At what biaxial strain in the (0001) plane does the band gap of HfSiC2 (R3m) come to 2.32 eV, within 0.01 eV? Calculations with GLLB-SC in GPAW answer this. The crystal structures had been relaxed beforehand with PBEsol. The available settings are limited to -2, -1, 0, +1 and +2 %.

Starting at 0 %, the result is 2.39 eV. Too high so far. To see which way the value moves, we make a second run at -2 %, which gives 2.25 eV. A straight line through the last two runs reaches the target at about -1.0 %. The nearest setting available is -1 %, which gives 2.32 eV. This lies within the tolerance around the target of 2.32 eV, and the search stops after three runs.